The target is a refractive index of 1.564, within 0.020, among 13 crystals of four elements. Calculations with PBEsol in VASP were done for one candidate at a time. Values of the minimum direct gap from earlier calculations are available for all the candidates and are listed in the table.

| candidate | structure | minimum direct gap (eV) |
|---|---|---|
| ZrHfSO3 | Pmm2 | 1.5 |
| BaSrZr2O6 | R3m | 3.3 |
| La2TiPbO6 | R-3 | 2.1 |
| Mg2SiGeN4 | I-4 | 3.5 |
| Sr2TaGaO6 | I4/m | 4.1 |
| Zn4SiGeO8 | P3m1 | 1.9 |
| Ca2TiSnO6 | Fm-3m | 3.2 |
| LuNbSi2O8 | I-4m2 | 3.0 |
| LaMg2TaO6 | R-3 | 4.3 |
| Sr2NbAlO6 | Fm-3m | 3.0 |
| Cs2AgAsCl6 | Fm-3m | 2.2 |
| Al2GaBN4 | Pmm2 | 2.9 |
| CsPH2O4 | P2_1 | 5.4 |

Among crystals of four elements, previous results show that the refractive index is mostly lower where the minimum direct gap is larger, so the choice was guided by the minimum direct gap.

For the first candidate, ZrHfSO3, the refractive index is 2.470. As this is too high, a crystal with a larger minimum direct gap was needed, and LaMg2TaO6, at 4.3 eV, gives 2.082. Since the result is too high, I moved to CsPH2O4, whose minimum direct gap is larger at 5.4 eV, and this gives 1.565. Since this is within the tolerance, the search ended here with the crystal that was being looked for, having needed three runs.